For AlGa2In3P6 (P31m), the question is which biaxial strain in the (0001) plane gives a density of 4.02 g/cm³, within 0.01 g/cm³. Calculations with PET-OMat-S, run in UPET, are used to answer it. The runs were limited to -2, -1, 0, +1 and +2 %, and any answer has to be chosen from among these settings.

The search starts at -2 %, and the value there is 4.21 g/cm³. The value so far is too high. Since stretching a crystal usually lowers its density, the next setting to try is 0 %, which gives 4.09 g/cm³. Drawing a straight line through the last two points gives about +1.2 % for the target. The nearest setting we can use is +1 %. It gives 4.02 g/cm³. That result is close enough to the target of 4.02 g/cm³, and no further runs are needed.